# Finding the biaxial strain in the (001) plane that gives MnCoP (Pnma) a chosen density

For MnCoP (Pnma), I searched for the biaxial strain in the (001) plane that gives a density of 7.259 g/cm³ within 0.010 g/cm³, using calculations with PBE in VASP 6.6.1. My calculations are limited to the settings -2.25, -1.5, -0.75 and 0 %.

I started at -2.25 % and got 7.324 g/cm³. Because stretching a crystal usually lowers its density, and my value was too high, I tried -1.5 % next and obtained 7.255 g/cm³. Because this result is within the tolerance of the target, I did not need any further runs.